For 13 crystals of space group Amm2, the minimum direct gap is not yet known. The crystal that reaches 3.7 eV, within 0.1 eV, is located by calculating the candidates successively with PBE in CP2K. Listed below is the formation energy of each candidate, as found in earlier calculations.

```
candidate     formation energy (eV/atom)
ZrGeO3                             −2.32
ScNbPb2O6                          −2.29
CaHf2PbO6                          −3.00
BaCaZr2O6                          −3.23
Al4As3P                            −0.54
Ga4Tl4TeSe6S                       −0.56
Ba2ZrTiO6                          −3.20
Ba2NbBiO6                          −2.38
VPb2SbO6                           −1.57
ZrHf2SnO8                          −2.97
KScZr2O6                           −3.04
Ta3SbO10                           −2.36
BaHf2SnO6                          −2.98
```

Among crystals of space group Amm2, a higher formation energy has generally gone together with a smaller minimum direct gap in earlier results, and the search makes use of this.

1. The search begins with Ta3SbO10. Its minimum direct gap is calculated to be 2.8 eV.
2. Being too low, this result points to a crystal with a lower formation energy. The choice falls on Ba2ZrTiO6 (−3.20 eV/atom), which yields 3.2 eV.
3. Since the value is too low, BaCaZr2O6 is calculated next, its formation energy (−3.23 eV/atom) being lower. The result is 3.7 eV.

Since this result is within the tolerance, the crystal in question is the one looked for.